Here we search 15 crystals that contain indium for an effective hole mass of 2.12 mₑ, allowing 0.06 mₑ. The calculations use PBE in SIESTA 5.4.2 and treat one candidate at a time.

Before starting, it helps to recall the band gap of the candidates, known from earlier calculations:

```
candidate,band gap (eV)
Al5InAs3P3 (Cm),1.235
YAlInN3 (P2_1),1.977
Sc3InN4 (R-3m),0.673
Al2In3P5 (Imm2),1.326
Lu2AlGaIn2N6 (Pm),1.208
Al2In3BN6 (Cm),0.945
Sc5In2N7 (C2/m),0.910
Sc4InN5 (R-3m),0.481
Al5Ga2InAs6P2 (Pm),1.154
YSc3InN5 (R3m),0.508
Sc4Al2InN7 (Cm),0.942
LiInTl2Cl6 (P-3m1),3.491
Sc3Ga2InN6 (C2),1.672
YAl2Ga2InN6 (Cm),1.488
CsInCl2 (Cmcm),1.815
```

To choose among the candidates, we use a trend seen in earlier results for crystals that contain indium: those with a larger band gap mostly show a larger effective hole mass. We begin with CsInCl2, which gives 0.68 mₑ. We are below the target, and a crystal with a larger band gap comes next: LiInTl2Cl6, at 3.491 eV. Its result is 2.09 mₑ. With this, the target of 2.12 mₑ is met, and the search among the crystals ends.